Finding a crystal with the wanted formation energy among crystals of space group Cmmm

To find which of 11 crystals of space group Cmmm had a formation energy of -1.485 eV/atom (tolerance 0.070 eV/atom), I calculated the formation energy candidate by candidate using GPAW with PBEsol. I already had the mean atomic mass for all candidates:

<table>
<tr><th>candidate</th><th>mean atomic mass (u)</th></tr>
<tr><td>MgAs2O6</td><td>30</td></tr>
<tr><td>Ni3Cu</td><td>60</td></tr>
<tr><td>Fe2Ni2N</td><td>49</td></tr>
<tr><td>VFeO4</td><td>28</td></tr>
<tr><td>CoAg3</td><td>96</td></tr>
<tr><td>RhIrO4</td><td>60</td></tr>
<tr><td>TiAl2</td><td>34</td></tr>
<tr><td>Al3Ag</td><td>47</td></tr>
<tr><td>Ti4CN3</td><td>31</td></tr>
<tr><td>Na3ScAs2</td><td>44</td></tr>
<tr><td>Ni3PtGe4</td><td>83</td></tr>
</table>

Earlier results for crystals of space group Cmmm showed that those with a higher mean atomic mass mostly had a higher formation energy, so I used that to guide the choice. The first candidate was Fe2Ni2N, and its formation energy came out as -0.024 eV/atom. Too high, so I moved to a lower mean atomic mass and tried MgAs2O6, whose mean atomic mass is 30 u. The result was -1.522 eV/atom. With this crystal inside the tolerance, the search was complete after two runs.